### Adjusting biaxial strain in its plane to reach a target minimum direct gap in Mo2Se3S (single layer)

This section reports on a search for the biaxial strain in its plane at which Mo2Se3S (single layer) attains a minimum direct gap of 1.971 eV, with a tolerance of 0.020 eV. All runs use HSE06@PBE in GPAW. Prior to these calculations, the crystal structures had been relaxed with PBEsol. The available settings are limited to 0, +0.75, +1.5 and +2.25 %, and calculations at intermediate values are not possible.

The initial run was made at 0 % and produced 2.159 eV. The first run used the setting at one end of the range, and its value came out too high. That leaves only the settings on one side, so +0.75 % is tried next. It gives 2.085 eV. On a straight-line estimate through the last two results, the target lies at about +1.91 %. The next run was therefore made at +2.25 %, the nearest possible setting, and gave 1.918 eV. A linear estimate from the last two results places the target at about +1.77 %. The run was made at +1.5 %, the closest setting available, and yielded 2.006 eV. The search ends without a setting that satisfies the tolerance. The target of 1.971 eV falls between the results for the adjacent settings +1.5 % and +2.25 %, and both remain outside the tolerance. Of these, +1.5 % comes closest, giving 2.006 eV. A straight line between the two results would reach the target at about +1.80 %.